For Zn5Se2S3 (R3m), we search for the pressure that gives a band gap of 2.85 eV, with a tolerance of 0.01 eV. The calculations use HSE06 in the unnamed code. We did not relax the structures with the same method. They had already been relaxed with PBEsol. The available settings are 0, 1, 2 and 3 GPa. Nothing in between can be computed.

We start at 0 GPa and get 2.74 eV.

The first run, at the outermost setting, gave a value that is too low. With that, the search can only move in one direction. Next comes 2 GPa, with a result of 2.85 eV. The result lies within the tolerance, which completes the search.